Search among crystals that contain zinc for a given effective electron mass

Sought: a crystal, out of 11 crystals that contain zinc, whose effective electron mass is within 0.01 mₑ of 0.08 mₑ. Method: r2SCAN. Program: VASP. One candidate per run.

The candidates and their band gap, taken from earlier calculations:

| candidate | band gap (eV) |
|---|---|
| CaZn3O4 (I-42m) | 1.92 |
| Mg6ZnO7 (I4/mmm) | 3.60 |
| Zn3Cd3Te5S (P3m1) | 0.90 |
| Na2ZnSiO4 (Pc) | 3.89 |
| Mg5Zn2Se7 (Immm) | 0.62 |
| ZnPb3SeS3 (Pm) | 1.20 |
| Zn3Cd2SeS4 (R3m) | 1.74 |
| Zn3HgTe3Se (Cm) | 0.74 |
| ZnCdHgTe3 (Imm2) | 0.64 |
| ScZn4AlO7 (P6_3/mmc) | 2.40 |
| ZnCl2 (Pna2_1) | 4.71 |

In earlier results for crystals that contain zinc, band gap and effective electron mass mostly rise together, with a larger band gap corresponding to a larger effective electron mass. Candidates are chosen accordingly. First, ZnCdHgTe3 is calculated, giving 0.06 mₑ. Too low. Moving to a larger band gap, Zn3HgTe3Se (0.74 eV) is calculated next and gives 0.08 mₑ. This is within the tolerance of the target, so this crystal is the one sought.